We sought the biaxial strain in the (0001) plane at which the mean nearest-neighbour distance of GaIn6P7 (R3m) reaches 2.5037 Å, within 0.0020 Å, using PET-OMat-S calculations in UPET. Runs are available at -2.4, -1.6, -0.8 and 0 % and at no other settings.

We began at 0 %, which yields 2.5347 Å. Given that stretching a crystal usually moves its atoms apart, and that the value found so far is too high, the search continues at −1.6 %. The result there is 2.5139 Å. A straight line through the last two runs reaches the target at about −2.38 %. The nearest available setting is −2.4 %, which gives 2.5041 Å. This lies within the tolerance, and the search ends here.